To find a minimum direct gap of 0.565 eV within 0.090 eV among 10 crystals of space group P4/mbm, candidates are calculated one at a time with r2SCAN in GPAW. From earlier calculations, the candidates have the following formation energies.

```
candidate,formation energy (eV/atom)
Sr2ZrSnO6,-3.047
NaNbO3,-2.748
Rb3SiH7,-0.248
CsGeI3,-1.061
SrHfO3,-3.633
K3SiF7,-3.291
K3SiBr7,-1.489
KBaI3,-1.974
KSrI3,-1.962
K3SiCl7,-1.781
```

Among crystals of space group P4/mbm, a higher formation energy has mostly gone with a smaller minimum direct gap in earlier results. The choice is guided by this.

We start with SrHfO3, whose minimum direct gap comes out as 4.499 eV. Too high. The next candidate has a higher formation energy: CsGeI3, at -1.061 eV/atom, gives 0.591 eV. This is within tolerance: CsGeI3 gives 0.591 eV, found in two runs.